This experiment searches 9 crystals that contain sulfur for an effective hole mass of 0.14 mₑ, with a tolerance of 0.01 mₑ. The effective hole mass of each candidate is obtained separately with SCAN+rVV10 in VASP. Structural relaxation preceded these calculations and was done with r2SCAN. For each candidate, the band gap is already available from previous calculations, as follows.

```
candidate      structure  band gap (eV)
ZnIn4P4S             R3m          0.882
CuSiAsS              R3m          0.357
Ca2AgAu3Si2S8         P2          1.226
CaAgAuSiS4            C2          1.022
Ca2Ag3AuSi2S8         P2          1.472
CaAg2SiS4           I222          0.822
Zn3Ga3SbAs2S3         Cm          0.902
CaAu2SiS4           I222          1.386
Zn3Ga3Sb2AsS3         Cm          0.475
```

Earlier results for crystals that contain sulfur show that those with a larger band gap mostly have a larger effective hole mass. This guides the choice of candidates.

The calculation of CaAg2SiS4, as first candidate, yields 0.39 mₑ. Too high. Moving to a smaller band gap, the search takes Zn3Ga3Sb2AsS3, whose band gap is 0.475 eV, and obtains 0.14 mₑ. The crystal sought has thus been found, and the search is complete.